At which strain along [010] under uniaxial stress does the density of SiGe (Cm) reach 3.926 g/cm³, within 0.005 g/cm³? Calculations with PBEsol in GPAW are used to answer this question. Within this study, a crystal can be computed at -2.4, -1.2, 0, +1.2 and +2.4 % only.

The search begins at 0 %, where the result is 3.898 g/cm³. It is well established that stretching a crystal usually lowers its density. As the current result was too low, the setting −1.2 % was the sensible next choice, and it returned 3.926 g/cm³. The result falls within the tolerance, which concludes the search.